**Selection by mean nearest-neighbour distance within a set of crystals that contain tungsten**

We sought to identify which of 11 crystals that contain tungsten has a mean nearest-neighbour distance of 2.6574 Å, to within 0.0300 Å, by calculating the mean nearest-neighbour distance of one candidate at a time with SevenNet-l3i5 in SevenNet.

For each candidate the mean atomic mass is already available, and the values are listed below.

```
candidate         mean atomic mass (u)
TiTaW (Imma)                       138
TaW3 (Fm-3m)                       183
TaWCN (Pmm2)                        98
LaWSb3 (Pbcm)                      138
V7WCN5 (Amm2)                       44
Ti2TaWSi4 (Pmm2)                    72
Co2ReWO8 (P2)                       51
WO3 (ReO3 type)                     58
V3W (P4/mmm)                        84
NbWSi2Ge2 (C2/m)                    80
TaWGe (I4mm)                       146
```

The selection relied on a trend seen in earlier results for crystals that contain tungsten, in which a higher mean atomic mass usually accompanies a larger mean nearest-neighbour distance.

The initial candidate was V7WCN5, whose mean nearest-neighbour distance came out at 2.0101 Å.

With the result below the target, the search moved to TiTaW, whose mean atomic mass is higher at 138 u, and obtained 2.7425 Å.

The result lies above the target. The next candidate, V3W, has a lower mean atomic mass (84 u) and gave 2.6335 Å.

This crystal thus satisfies the target of 2.6574 Å and concludes the search.